For Al4CoCu2Pt (Cmmm), the task is to tune the biaxial strain in the (100) plane until the mean nearest-neighbour distance is 2.5369 Å to within 0.0010 Å. The calculations were done with PBEsol in VASP 6.6.1. Only -2, -1, 0, +1 and +2 % are available as settings for the runs, so intermediate values can't be checked directly.

At 0 %, the first calculation comes out at 2.5205 Å.

As the value is too low and stretching a crystal usually moves its atoms apart, the search shifts to +2 %. That run gave 2.5365 Å.

That sits within the tolerance of the target, so no further runs are needed. Total: two runs.